Question: which volume per atom gives AuRu (CsCl type) a pressure of 5 GPa, to within 1 GPa? Runs with VASP at the PBE level settle it. The calculations are limited to 14.959, 15.215, 15.532, 15.849 and 16.8 Å³.

The first run, at 15.849 Å³, gives 0 GPa.

The current value is too low. A smaller volume means a higher pressure, so 15.532 Å³ is the next choice, and it gives 5 GPa. The result is within tolerance, which ends the search after two runs.